Here the task is to find, among 8 crystals of four elements, a crystal whose effective electron mass is 0.426 mₑ, with a tolerance of 0.010 mₑ. Each candidate is calculated separately with PBE+D3(BJ), running PySCF 2.15.1. The geometries used here come from an earlier relaxation with PBEsol, which is a different method. Earlier calculations give me the band gap for each candidate, as follows.

```
candidate	structure	band gap (eV)
Cs2HgTeS	Pmc2_1	1.745
CsKPb2Br6	Amm2	2.091
Al4SbAs2P	R3m	0.490
Cs4Hg2TeS3	Pm	1.788
KLiH2S2	P-4m2	3.077
CsPbIBr2	Imma	1.425
Cd3PbTe2Se2	Cm	0.820
ZnCdSn2O6	R3	1.221
```

Earlier results for crystals of four elements show that those with a larger band gap mostly have a larger effective electron mass. I use this to guide my choice.

Starting with Cs4Hg2TeS3, I get 0.518 mₑ. The result is too high. The next candidate should have a smaller band gap, so I take ZnCdSn2O6, with 1.221 eV, and obtain 0.171 mₑ. A straight line through the last two results puts the target at a band gap of about 1.638 eV. Of the crystals left, Cs2HgTeS comes nearest, at 1.745 eV, and it gives 0.487 mₑ. A linear estimate from the last two runs gives a band gap of about 1.644 eV. The closest candidate still available is CsPbIBr2, at 1.425 eV, and it comes out at 0.226 mₑ. So the search finds nothing. My results, read together with the rule behind the search, put the wanted band gap between 1.425 eV and 1.745 eV, yet I have no untried candidate in that range. For reference, the closest value was the one for Cs2HgTeS, 0.487 mₑ.